Tuning BaZrO2 (R3m) to a chosen volume per atom by varying the strain along [0001] under uniaxial stress

For BaZrO2 (R3m), we look for the strain along [0001] under uniaxial stress at which the volume per atom comes to 20.540 Å³ within 0.020 Å³. All runs use PBE and are done in VASP 6.6.1. Runs can be done at -3, -2, -1 and 0 %, but not at any setting in between or beyond.

We start at 0 % and get 20.989 Å³. Physics helps here: stretching a crystal usually gives it more volume. As the current value is too high, we move to -1 %. The result is 20.843 Å³. From a straight line through the two latest results, the target should be reached at about -3.1 %. Running at -3 %, the nearest option, gives 20.546 Å³. That falls close enough to 20.540 Å³, and the search is done.